**Search over biaxial strain in the (001) plane for a given density of Ta7W (Im-3m)**

This search determines the biaxial strain in the (001) plane that gives Ta7W (Im-3m) a density of 16.666 g/cm³ within 0.030 g/cm³. Each run is an EAM calculation in LAMMPS. Only the following settings can be computed: 0, +1.5, +3 and +4.5 %.

At 0 %, the first calculation gives 17.043 g/cm³. The value so far is too high. Since stretching a crystal usually lowers its density, the next setting is +3 %, which gives 16.676 g/cm³. With this result the target of 16.666 g/cm³ is met within the tolerance, after two runs in total.